Crystals of space group P3_121 screened by minimum direct gap

Goal: a minimum direct gap of 3.414 eV, with a tolerance of 0.200 eV. Candidates: 8 crystals of space group P3_121. Method: PBE in SIESTA, one crystal per run. The mean atomic mass is already known for every candidate:

| candidate | mean atomic mass (u) |
|---|---|
| TiO2 | 27 |
| Al2O3 | 20 |
| Te | 128 |
| SiO2 | 20 |
| Ga2O3 | 37 |
| HgTe | 164 |
| CO2 | 15 |
| B2O3 | 14 |

Among crystals of space group P3_121, those with a higher mean atomic mass mostly have a smaller minimum direct gap, according to earlier results. The choice follows that.

A first run on Te returns a minimum direct gap of 0.183 eV. Too low. A crystal with a lower mean atomic mass comes next: Ga2O3, at 37 u. It gives 1.496 eV. The last result is below the target, so the search moves to a lower mean atomic mass. B2O3, with 14 u, gives 6.530 eV. Joining the last two results by a straight line points to a mean atomic mass of roughly 28 u. TiO2 lies nearest with 27 u and yields 3.401 eV. Done in four runs: this crystal is the one that was looked for.